The volume per atom of NiPtGe2 (Pmc2_1) was to be brought to 15.16 Å³, within 0.01 Å³, by choice of the biaxial strain in the (001) plane. The runs used PBE in GPAW 26.7.0. No runs were possible between or beyond the listed settings, which were -2.4, -1.6, -0.8 and 0 %.

A first run at 0 % gave 15.27 Å³. The value so far was too high. Since stretching a crystal usually gives it more volume, the next run used −1.6 %, which gave 15.07 Å³.

The last two runs, joined by a straight line, met the target near −0.88 %. The next run used −0.8 %, as near as was available, and gave 15.16 Å³. That met the target of 15.16 Å³ within the tolerance, so the search stopped.